This section finds the biaxial strain in the (001) plane at which Al2Ga2InAs5 (I-4m2) has a band gap of 0.789 eV, within 0.020 eV. The runs use r2SCAN+D3(BJ) in VASP 6.6.1. The geometry of each crystal was relaxed beforehand, using PBEsol. Values can be obtained at 0, +1, +2 and +3 %, but not in between.

A first run is made at 0 %. The result is 1.115 eV. Too high a result at the end of the range leaves only one direction open. The first run gave such a result. The next run therefore uses +1 %. It yields 1.069 eV. The direction was right, but the step was too small. A run further on, at +2 %, gives 0.928 eV. A straight line through the last two points crosses the target at about +3.0 %. The run at +3 %, the nearest setting, gives 0.781 eV. That is within the tolerance, so no further run is needed.

All runs described above are collected in the following table. They appear in the order of calculation.

```
strain (%)  band gap (eV)
0                   1.115
1                   1.069
2                   0.928
3                   0.781
```